# Finding a crystal with the wanted density of states near the Fermi level among crystals of space group P-62m that contain nickel

Among 13 crystals of space group P-62m that contain nickel, we look for one with a density of states near the Fermi level of 0.612 states/eV per atom, to within 0.030 states/eV per atom. Each candidate is calculated in turn, with PBEsol in the unnamed code.

For reference, these are the mean nearest-neighbour distances of the candidates from earlier calculations.

| candidate | mean nearest-neighbour distance (Å) |
|---|---|
| TiGaNi | 2.474 |
| HfGaNi | 2.542 |
| TiCdNi | 2.641 |
| TiTlNi | 2.644 |
| ThInNi | 2.825 |
| TiNiGe | 2.448 |
| NiRu2 | 2.566 |
| Ni2Si | 2.317 |
| ScNiGe | 2.543 |
| Al2Ni | 2.484 |
| Ni2Ge | 2.365 |
| Ni6Ge2P | 2.280 |
| ThNiPb | 2.833 |

Earlier results for crystals of space group P-62m that contain nickel show that those with a larger mean nearest-neighbour distance mostly have a higher density of states near the Fermi level. We use this to guide the choice. The first candidate, TiTlNi, comes out at 0.684 states/eV per atom. Too high, so we move to a smaller mean nearest-neighbour distance and try NiRu2 (2.566 Å), which gives 1.147 states/eV per atom. Contrary to the tendency, the result for NiRu2 moves away from the target. Other factors besides the mean nearest-neighbour distance matter, and we go on. Since the result is above the target, we pick Ni6Ge2P, with a smaller mean nearest-neighbour distance of 2.280 Å. Result: 0.225 states/eV per atom. By a linear estimate, the target should sit at a mean nearest-neighbour distance near 2.400 Å. So we try Ni2Ge, whose mean nearest-neighbour distance of 2.365 Å is closest, and obtain 0.392 states/eV per atom. A linear estimate from the last two results points to a mean nearest-neighbour distance of roughly 2.477 Å. The closest remaining candidate is TiGaNi, at 2.474 Å, which gives 0.603 states/eV per atom. This crystal meets the target, and we stop after five runs.